The task is to find which of 11 crystals that contain zinc has a minimum direct gap of 2.062 eV, within 0.100 eV. The minimum direct gap is calculated with r2SCAN in VASP, one candidate at a time.

We begin from the formation energy of the candidates, available from earlier calculations and listed below.

```
candidate    structure  formation energy (eV/atom)
Zn6Al3GaO12         Cm                     -2.2117
Zn2Hg2PbS5        Imm2                     -0.5341
Zn6CdTe4Se3        R3m                     -0.6393
ZnCdSeS           Pmm2                     -0.8197
MgZnSe2         Pmc2_1                     -1.1454
Zn5SeS4          I-4m2                     -0.9499
Zn4CdSe2S3         R3m                     -0.8682
ZnSnO3          I4/mcm                     -1.4163
Na2ZnSiO4       C222_1                     -2.3726
ZnCd7Se8          P3m1                     -0.7509
Mg5ZnO6           Cmmm                     -2.7955
```

For crystals that contain zinc, previous results indicate that the formation energy and the minimum direct gap tend to move in opposite directions, those with a higher formation energy mostly having a smaller minimum direct gap. We use this to pick candidates. We begin with ZnSnO3 and obtain 1.216 eV. The value falls short, so we pick Zn6Al3GaO12, whose formation energy is lower at -2.2117 eV/atom. It yields 2.073 eV. With this, the crystal that matches the target of 2.062 eV has been found.